One at a time, 13 crystals of space group P-3m1 are calculated with SevenNet-0 in SevenNet 0.13.0 until one gives a Debye temperature of 825.65 K within 30.00 K. Earlier calculations give the mean nearest-neighbour distance of each candidate, as listed below.

| candidate | mean nearest-neighbour distance (Å) |
|---|---|
| Ti6C5N | 2.1494 |
| Zr6C5N | 2.3366 |
| Ni2PtSi6 | 2.3401 |
| HfTiN2 | 2.1936 |
| Ba3Ti2TaO9 | 2.1854 |
| Ti3CN2 | 2.1298 |
| Al6Co2NiRu3 | 2.5269 |
| Ba3HfTi2O9 | 2.1868 |
| Hf2SeN2 | 2.2870 |
| NiAgSn2 | 2.6623 |
| Cu5Au3Sn8 | 2.6872 |
| CuAgSn2 | 2.7074 |
| Hf6C5N | 2.3037 |

Among crystals of space group P-3m1, a larger mean nearest-neighbour distance has mostly gone with a lower Debye temperature in earlier results. The choice of candidates follows this trend. Starting with Ni2PtSi6 yields 208.60 K. Next is Ti3CN2, whose mean nearest-neighbour distance of 2.1298 Å is smaller. Its result is 845.41 K. Matching the target of 825.65 K, this crystal is the one sought, found after two runs.